## Determination of the biaxial strain in the (100) plane that gives Zn3CdS4 (Pm) the required mean nearest-neighbour distance

The biaxial strain in the (100) plane is varied until the mean nearest-neighbour distance of Zn3CdS4 (Pm) equals 2.3545 Å to within 0.0010 Å. Each run is a calculation with Stillinger-Weber in LAMMPS 22 Jul 2025. Calculations are available only at the following settings: -2.4, -1.6, -0.8 and 0 %.

An initial calculation at 0 % yields 2.3615 Å. With the value too high, the relation that stretching a crystal usually moves its atoms apart determines the side on which to continue. The run at -1.6 % returns 2.3525 Å. With the target bracketed by -1.6 % and 0 %, the setting -0.8 % between them is chosen next. The result is 2.3578 Å. The workflow reports no setting within the tolerance. The target of 2.3545 Å falls between the results for the adjacent settings -1.6 % and -0.8 %. The smaller deviation occurs at -1.6 %, which gives 2.3525 Å, and a straight-line interpolation between the two results reaches the target at about -1.30 %.